The aim is to find, among 13 crystals of three elements, one whose mean nearest-neighbour distance is 2.3786 Å to within 0.0300 Å. Each candidate is calculated in turn with PBE, using CP2K 2026.2.

For every candidate, the mean atomic mass is known in advance. Here they are:

\begin{tabular}{lr}
\hline
candidate & mean atomic mass (u) \\
\hline
CdPbSe2 (P3m1) & 119 \\
Si5GeC6 (P31m) & 24 \\
Zn2SeS (P2\_1/m) & 60 \\
Ga4As3P (I-42m) & 67 \\
MgCu2Te2 (P-4m2) & 81 \\
LaRu4P12 (Im-3) & 54 \\
LiTiO2 (R-3m) & 22 \\
TaO2F (P4/mmm) & 58 \\
MgZn3O4 (Cm) & 36 \\
HfGeO4 (P2\_1/m) & 53 \\
TaNb3P4 (Pm) & 73 \\
GeSnSe2 (Cm) & 87 \\
NiPtGe2 (Pmc2\_1) & 100 \\
\hline
\end{tabular}

Past results for crystals of three elements point the way: a higher mean atomic mass has mostly come with a larger mean nearest-neighbour distance, and the choice follows from that.

We start with MgCu2Te2, which gives a mean nearest-neighbour distance of 2.7187 Å.

Being too high, this points towards a lower mean atomic mass. The candidate HfGeO4, with a mean atomic mass of 53 u, gives 1.8756 Å.

Too low a value calls for a higher mean atomic mass. The candidate TaNb3P4, with 73 u, is calculated next and gives 2.4548 Å.

A linear estimate based on the last two results gives a mean atomic mass of roughly 70 u. Among those left, Ga4As3P is closest at 67 u. Its result is 2.4366 Å.

Drawing a straight line through the last two points, the target should sit at a mean atomic mass near 48 u. The closest remaining candidate is LaRu4P12 at 54 u, which gives 2.3735 Å.

That fits the target of 2.3786 Å, so this crystal is the answer.